## Tuning the minimum direct gap of PbZrO3 (Amm2) by biaxial strain in the (001) plane

At which biaxial strain in the (001) plane does the minimum direct gap of PbZrO3 (Amm2) reach 3.919 eV, within 0.004 eV? Calculations with HSEsol in VASP answer this. All structures used here had first been relaxed with PBE. Calculations can be done at -2.4, -1.2, 0, +1.2 and +2.4 % and at no other setting.

The first value, obtained at +1.2 %, is 3.858 eV.

The result falls short of the target, and a single run gives no direction. A second run at 0 % yields 3.885 eV.

The last two runs, joined by a straight line, point to about -1.5 %. At -1.2 %, the nearest setting available, the result is 3.905 eV.

A linear estimate from the last two runs puts the target at about -2.0 %. The nearest available setting, -2.4 %, gives 3.916 eV.

The result lies close enough to 3.919 eV, so the search stops after four runs.

For reference, the runs are listed below in the sequence in which they were performed.

| strain (%) | minimum direct gap (eV) |
|---|---|
| 1.2 | 3.858 |
| 0 | 3.885 |
| -1.2 | 3.905 |
| -2.4 | 3.916 |